This search targets a minimum direct gap of 2.488 eV (within 0.100 eV) among 10 crystals of space group Pm-3m. I calculate candidates one by one with HSE06@PBE in GPAW 26.7.0. The structures used here had been relaxed beforehand with PBEsol, a different method.

Below, the candidates are listed with their mean atomic mass, which is already known.

```json
[
  {"candidate": "Li3BrO", "mean atomic mass (u)": 23.3},
  {"candidate": "Ca4Te3Se", "mean atomic mass (u)": 77.8},
  {"candidate": "Mg3TeC", "mean atomic mass (u)": 42.5},
  {"candidate": "Sr4Te3Se", "mean atomic mass (u)": 101.5},
  {"candidate": "Ca3NCl3", "mean atomic mass (u)": 34.4},
  {"candidate": "Li3ClO", "mean atomic mass (u)": 14.5},
  {"candidate": "K3IO", "mean atomic mass (u)": 52.0},
  {"candidate": "Mg3CdO4", "mean atomic mass (u)": 31.2},
  {"candidate": "Ca3PF3", "mean atomic mass (u)": 29.7},
  {"candidate": "GaAl3N4", "mean atomic mass (u)": 25.8}
]
```

For crystals of space group Pm-3m, earlier results indicate that the minimum direct gap is mostly smaller where the mean atomic mass is higher. This guides my choice.

1. For the first candidate, K3IO, the calculation gives 2.639 eV.
2. Since the value is too high, the next candidate should have a higher mean atomic mass. I take Ca4Te3Se (77.8 u), which yields 2.469 eV.

This crystal matches the target of 2.488 eV within the tolerance, so it is the one I was looking for. The search took two runs.